Searching crystals that contain carbon for a target mean nearest-neighbour distance

The search covers 12 crystals that contain carbon. The goal is a mean nearest-neighbour distance of 2.472 Å, within 0.030 Å. One by one, candidates get a PBEsol calculation in VASP 6.6.1.

The table below gives the mean atomic mass of each candidate, which is known in advance.

```
candidate    structure  mean atomic mass (u)
VTlC2              R3m                    70
Na2Mg2TeC         Pmm2                    39
MgHfInC          P-6m2                    82
Li2Co3Ni3C2      P-4m2                    39
ZrTi2CrC4         C2/m                    36
Ba3C          P6_3/mcm                   106
Ba3Zr3Sn2C2      P-4m2                    95
ZrTa6C7           C2/m                    90
Ta3CN2            Pmm2                    97
Si3SnC4           P3m1                    31
La6ZnGeC2       P4/mmm                   100
TiTa2SiC2         I4mm                    77
```

Among crystals that contain carbon, a higher mean atomic mass mostly goes with a larger mean nearest-neighbour distance, according to earlier results. The search uses this to pick the next candidate. ZrTi2CrC4 comes first. It gives 2.134 Å. That is too low. So the next crystal should have a higher mean atomic mass. We pick VTlC2, with 70 u. It gives 1.961 Å. The result for VTlC2 moved away from the target, against the rule of thumb. So the mean atomic mass is not all that counts. The search goes on. To bring the value up, we need a higher mean atomic mass. Ba3C has 106 u and gives 2.741 Å. Draw a straight line through the last two points. It reaches the target at a mean atomic mass of roughly 94 u. Ba3Zr3Sn2C2, at 95 u, is the closest match left. It gives 2.617 Å. A linear estimate points to a mean atomic mass near 82 u. The nearest remaining candidate is MgHfInC, with 82 u. Its result is 2.459 Å. That is close enough to 2.472 Å. The search among the crystals ends here.